The question was which of 10 crystals of space group Imma has a mean nearest-neighbour distance of 2.787 Å, within 0.030 Å. I calculated the mean nearest-neighbour distance one candidate at a time with PET-OMAD-S in UPET. For guidance I had the mean atomic mass of all candidates already, as in this table.

```
candidate  mean atomic mass (u)
AuPt                        196
In2AsP                       84
Ti4SiC                       39
AlIn                         71
Ti2CdPb                     104
Hf4SiC                      126
AlCuAg                       66
Zr4SiC                       67
Nb2CN                        53
TiSnS4                       49
```

Earlier results for crystals of space group Imma show that those with a higher mean atomic mass mostly have a larger mean nearest-neighbour distance as well, so I used that to guide the choice. Ti4SiC came first and gave 2.186 Å. With the result too low, Hf4SiC came next because of its higher mean atomic mass (126 u). It gave 2.329 Å. The value was below the target. Going to a higher mean atomic mass meant AuPt, at 196 u, which gave 2.806 Å. Since this is within the tolerance, this crystal is the answer, found after three runs.